Using VASP with PBEsol, I determine which of 11 crystals of three elements has an effective hole mass of 1.62 mₑ, to within 0.06 mₑ, by calculating one candidate after another. The geometries had been relaxed with r2SCAN before I ran these calculations.

Known values of the minimum direct gap, from earlier calculations, for each candidate:

<table>
<tr><th>candidate</th><th>structure</th><th>minimum direct gap (eV)</th></tr>
<tr><td>Sc2AlN3</td><td>C2/m</td><td>0.369</td></tr>
<tr><td>Al3Ga4As7</td><td>Cm</td><td>1.004</td></tr>
<tr><td>Sr3Hf2O7</td><td>I4/mmm</td><td>3.784</td></tr>
<tr><td>ScInO3</td><td>R-3c</td><td>1.925</td></tr>
<tr><td>B4PN3</td><td>Cm</td><td>0.838</td></tr>
<tr><td>Sr3Sn2O7</td><td>I4/mmm</td><td>2.701</td></tr>
<tr><td>CaZrO3</td><td>P4mm</td><td>3.744</td></tr>
<tr><td>ZrSnO3</td><td>P4mm</td><td>2.066</td></tr>
<tr><td>HfGeO4</td><td>Cmmm</td><td>1.598</td></tr>
<tr><td>Ti2Si3C5</td><td>P3m1</td><td>1.224</td></tr>
<tr><td>AlInO3</td><td>R-3c</td><td>2.133</td></tr>
</table>

In earlier results for crystals of three elements, the ones with a larger minimum direct gap have mostly shown a larger effective hole mass. This guides which candidate I try next.

Run 1: AlInO3, with an effective hole mass of 2.00 mₑ. Too high. The next candidate has a smaller minimum direct gap: HfGeO4 (1.598 eV). The result is 1.64 mₑ. This crystal is the one I was looking for, so the search ends here.